Which of 13 crystals of three elements has a phonon-limited resistivity at 300 K of 57.69 μΩ cm, within 2.00 μΩ cm? To find out, we run r2SCAN calculations in the unnamed code, one candidate per run.

From earlier calculations we already know the Drude plasma energy of each candidate:

```
candidate  structure  Drude plasma energy (eV)
Ti2AlW        P4/mmm                      4.12
Sc3Sb2S        P-3m1                      3.23
HfNbGe2       P4/mmm                      4.36
TiNb2N3        P-6m2                      2.70
Al2CoIr      Heusler                      4.13
ZrHfN2         P-6m2                      4.89
MgZr2Ti       P4/mmm                      3.51
TiTaW2       Heusler                      8.16
HfRu2Si2      I4/mmm                      5.24
TaMoSi          Fmmm                      3.90
MgTaPt2       P4/mmm                      5.82
BaGa3Cu         I4mm                      5.52
Ga4CuIr         I422                      5.85
```

Here is what guides the choice: among crystals of three elements, a higher Drude plasma energy mostly goes with a lower phonon-limited resistivity at 300 K, going by earlier results. The first candidate is BaGa3Cu, and it gives 23.66 μΩ cm. The result lies below the target. The next candidate therefore has a lower Drude plasma energy, namely Sc3Sb2S at 3.23 eV, and gives 41.38 μΩ cm. This undershoots. The search turns to TiNb2N3, whose Drude plasma energy is lower at 2.70 eV. The result is 58.69 μΩ cm. This is the crystal that meets 57.69 μΩ cm, and we stop.